Selecting a crystal by basal-plane Drude plasma energy from crystals that contain copper

This search looks for a crystal with a basal-plane Drude plasma energy of 3.9 eV, within 0.1 eV, among 14 crystals that contain copper. Each candidate in turn gets an r2SCAN calculation in the unnamed code. All calculations use structures relaxed beforehand with PBEsol. For each candidate, earlier calculations supply the Fermi velocity, shown in the table that follows.

```
candidate         mean Fermi velocity (×10⁵ m/s)
NiCu3 (P-6m2)                               5.73
Al2CuRh (P4/mmm)                            7.43
TiAlCu (I4mm)                               3.27
NiCu2Ag (I4/mmm)                            6.18
AlCuAg2 (P3m1)                              9.07
Al2CuPt (P4/mmm)                           10.71
CoCu2Mo (P4mm)                              3.36
Ti2CuRu (P4mm)                              2.85
CuS (NiAs type)                             4.69
AlNiCu (I4mm)                               6.78
Ti2AlCu (I4/mmm)                            3.33
CuAu (P4/mmm)                              11.76
CoNiCuMo (I-4m2)                            3.03
TiAlCuRh (P4mm)                             3.46
```

Among crystals that contain copper, a higher Fermi velocity mostly goes with a higher basal-plane Drude plasma energy, according to earlier results. The search uses this to choose among the candidates. First, we calculate CuAu and obtain 8.8 eV. This is too high, so the next candidate has a lower Fermi velocity: Ti2CuRu, at 2.85 ×10⁵ m/s. It gives 3.9 eV. This crystal is the one the search looks for, so the search ends here.